The task is to find the pressure at which the density of Al3GaO6 (R3) reaches 4.83 g/cm³, within 0.01 g/cm³. This is determined by calculations with LDA in CP2K. Only the settings 0, 4, 8 and 12 GPa can be run.

The first run, at 8 GPa, gives 4.90 g/cm³. Pressure raises the density, and the value so far is too high. The next run accordingly uses 0 GPa and yields 4.76 g/cm³. A linear estimate from the last two points puts the target near 4.0 GPa. The run at 4 GPa, the closest available setting, gives 4.83 g/cm³. This meets the target of 4.83 g/cm³ within the tolerance, and the search stops here.